Here, 15 crystals that contain arsenic are candidates for a minimum direct gap of 3.312 eV, with a tolerance of 0.100 eV. Their minimum direct gaps are calculated singly with HSE06+D3(BJ), run in VASP, until one fits. All structures entered the calculations already relaxed, the relaxation having been done with PBEsol.

For each candidate, the mean atomic mass is available in advance, as shown here.

| candidate | structure | mean atomic mass (u) |
|---|---|---|
| Ga5SbAs2P2 | I-4m2 | 68.2 |
| BAs | zinc blende | 42.9 |
| AlGa3As2P2 | R3m | 56.0 |
| Mg3As2 | Pn-3m | 44.6 |
| Al5SbAs2P2 | I-4m2 | 46.8 |
| AlAs | wurtzite | 51.0 |
| Al5As4P | Imm2 | 46.6 |
| Si2As3PO14 | P1 | 26.8 |
| AlBSbAs | R3m | 58.6 |
| CdGeAs2 | I-42d | 83.7 |
| Al3InAs4 | P-43m | 61.9 |
| BaSrCdAs2 | P3m1 | 97.4 |
| InAs | wurtzite | 94.9 |
| Ga2SbAs | P-4m2 | 84.0 |
| Al3AsP2 | P3m1 | 36.3 |

Previous results for crystals that contain arsenic reveal that the mean atomic mass and the minimum direct gap tend to move in opposite directions, those with a higher mean atomic mass mostly having a smaller minimum direct gap. This helps to narrow the search.

The first calculation, for AlAs, yields 2.528 eV. Too low, then. Moving to a lower mean atomic mass leads to Al3AsP2 (36.3 u), for which the calculation returns 3.258 eV. This is the crystal the search was meant to find, and it took two runs to reach it.